To find which of 9 crystals that contain indium came to a band gap of 2.7 eV, within 0.1 eV, candidates were calculated singly in Quantum ESPRESSO with PBEsol.

Earlier calculations had given the volume per atom for each candidate, listed in the table below.

| candidate | structure | volume per atom (Å³) |
|---|---|---|
| GaInO3 | P6_3/mmc | 11.55 |
| MgAlInO4 | Imma | 11.14 |
| InAgW2O8 | P2/c | 12.44 |
| Ga3In3WO12 | R3 | 11.28 |
| GaIn2SbN2 | Imm2 | 18.67 |
| AlGaIn2Sb4 | P3m1 | 31.59 |
| Y2GaInN4 | P4/mmm | 12.99 |
| In2Ru | Fddd | 17.92 |
| AlInCu2Se4 | I-4 | 22.61 |

The search was guided by a trend seen earlier for crystals that contain indium: where the volume per atom was larger, the band gap was mostly smaller.

First, AlInCu2Se4 was taken, giving a band gap of 0.2 eV.

The value lay below the target, so MgAlInO4, with a smaller volume per atom (11.14 Å³), followed. It gave 2.7 eV.

As this crystal met the target of 2.7 eV, it was taken as the result of the search.